Using r2SCAN+rVV10 in VASP, we look through 11 sheets that contain tantalum one by one for a density of states near the Fermi level of 0.49 states/eV per atom, within 0.02 states/eV per atom. From previous calculations, the mean nearest-neighbour distance of each candidate is as follows.

| candidate | form | mean nearest-neighbour distance (Å) |
|---|---|---|
| TaSeS | single layer | 2.5122 |
| TaTeSe | single layer | 2.6610 |
| TaMoS4 | 2 layers | 2.4247 |
| TaWS4 | 2 layers | 2.4254 |
| TaS2 | single layer | 2.4693 |
| TaSe2 | single layer | 2.5980 |
| TaTe2 | single layer | 2.8006 |
| HfTaTe2S2 | single layer | 2.5968 |
| TaW3S8 | 2 layers | 2.4082 |
| HfTaTe4 | single layer | 2.8231 |
| TaMoSe4 | single layer | 2.5543 |

Among sheets that contain tantalum, a larger mean nearest-neighbour distance has mostly gone with a higher density of states near the Fermi level in earlier results. We use this to choose the next candidate.

We start with TaMoS4, which gives 0.37 states/eV per atom. Since the value is too low, a crystal with a larger mean nearest-neighbour distance comes next. That is TaSeS, at 2.5122 Å, and it yields 0.79 states/eV per atom. The linear estimate from the last two results is a mean nearest-neighbour distance of about 2.4497 Å. The closest remaining candidate is TaS2, at 2.4693 Å, which gives 0.49 states/eV per atom. This is the crystal we were looking for, so the search ends here.